At what thickness of a film with (001) faces does TiO2 (Pnma) have an electron affinity of 3.961 eV, to within 0.008 eV? I find out with calculations in VASP 6.6.1, using rSCAN. The structures used here had been relaxed beforehand with PBEsol, not with the method of the calculations themselves. Only the settings 4.5, 9, 13.5 and 18.1 Å are open to calculation.

I start at 9 Å and obtain 3.995 eV.

The value is above the target. A single run does not tell me the direction, so I try 18.1 Å next and get 3.946 eV.

The target lies between the results at 9 Å and 18.1 Å, so I run next at 13.5 Å, between the two. It gives 3.966 eV.

With this value inside the tolerance, the search is complete after three runs.